### Finding the pressure that gives Si2GeC2 (R3m) a chosen lattice parameter a

This search looks for the pressure that gives Si2GeC2 (R3m) a lattice parameter a of 2.8898 Å ± 0.0008 Å. The runs are made with rev-vdW-DF2 in VASP. The available settings are limited to 0, 0.5, 1 and 1.5 GPa.

The first run is at 0 GPa and gives 2.8950 Å. So far the value is too high. It is known that pressure usually shortens the lattice parameters. This points to 1 GPa as the next setting. The result is 2.8873 Å. A straight line through the last two runs reaches the target near 0.68 GPa. The nearest available setting is 0.5 GPa, which gives 2.8912 Å. Neither 0.5 GPa nor 1 GPa gives a result within the tolerance. They are neighbours, and 2.8898 Å lies between their results. The nearest is 0.5 GPa, with 2.8912 Å. A straight line between the two reaches the target at about 0.68 GPa.

The runs, in the order in which they were made, are as follows.

| pressure (GPa) | a (Å) |
|---|---|
| 0 | 2.8950 |
| 1 | 2.8873 |
| 0.5 | 2.8912 |